For HfNbGe2O8 (P-4m2), the task is to find the pressure at which the lattice parameter a equals 3.474 Å to within 0.001 Å. The runs below are PBE calculations done in VASP. Calculations are available at 0, 1.5, 3 and 4.5 GPa and at no other settings.

The first run, at 0 GPa, gives 3.489 Å.

We know that pressure usually shortens the lattice parameters. With the current value too high, this points to 1.5 GPa as the next setting, which gives 3.481 Å.

A linear estimate from the last two runs puts the target near 2.8 GPa. The nearest setting we can use is 3 GPa. It gives 3.474 Å.

That meets the target: at 3 GPa, the value is 3.474 Å.

The following table shows each of the runs described above, in chronological order.

```json
[
  {"pressure (GPa)": 0, "a (Å)": 3.489},
  {"pressure (GPa)": 1.5, "a (Å)": 3.481},
  {"pressure (GPa)": 3, "a (Å)": 3.474}
]
```